# Selecting among films that contain arsenic by ionisation energy

The task is to find a crystal with an ionisation energy of 5.51 eV, within 0.03 eV, among 8 films that contain arsenic. Each candidate is calculated separately with PBE in VASP 6.6.1. For each candidate, the band gap is already known from previous calculations. The table below shows these values.

| candidate | crystal structure | film | band gap (eV) |
|---|---|---|---|
| Al3As2P(100) | I-4m2 | 4.0 Å | 2.0 |
| B3AsN2(100) | Imm2 | 7.1 Å | 1.4 |
| YZnAsO(100) | P4/nmm | 7.9 Å | 0.9 |
| InAs(10-10) | wurtzite | 7.5 Å | 0.8 |
| Al3Ga2AsP4(11-20) | R3m | 3.9 Å | 2.0 |
| AlGa2InAs4(11-20) | R3m | 10.3 Å | 0.9 |
| Al2Ga3AsP4(100) | Imm2 | 7.9 Å | 1.3 |
| ZnGeAsP(11-20) | R3m | 4.0 Å | 1.2 |

Among films that contain arsenic, a larger band gap has mostly gone with a higher ionisation energy in earlier results. The search uses this to choose among the candidates.

For InAs(10-10), the first candidate, the calculation yields 4.93 eV.

The next candidate, ZnGeAsP(11-20), has a larger band gap of 1.2 eV, since the last result was too low. It gives 5.52 eV.

This lies within the tolerance. This crystal is the one that was sought.